## Finding the share of P replaced by Sb that gives GaP (zinc blende) the wanted volume per atom

Here we search for the share of P replaced by Sb that gives GaP (zinc blende) a volume per atom of 26.9 Å³, within 0.2 Å³. Each run is a calculation with PET-OMAD-S+D3(BJ) in UPET 0.3.1. We can only run the calculations at the following settings: 0, 12.5, 50, 87.5 and 100 %. Values in between are not available.

The first run, at 50 %, gives 23.2 Å³.

That is too low, and one run alone does not tell us which way to go, so we make a second run at 87.5 %. It gives 26.4 Å³.

We moved in the right direction, but not far enough yet. The next run is at 100 %, and it gives 27.5 Å³.

No setting hits the target of 26.9 Å³. It falls between the results for 87.5 % and 100 %, which sit next to each other, yet both miss by more than the tolerance. The nearest result comes from 87.5 %: 26.4 Å³. Drawing a straight line between the two gives an estimate of about 93 %.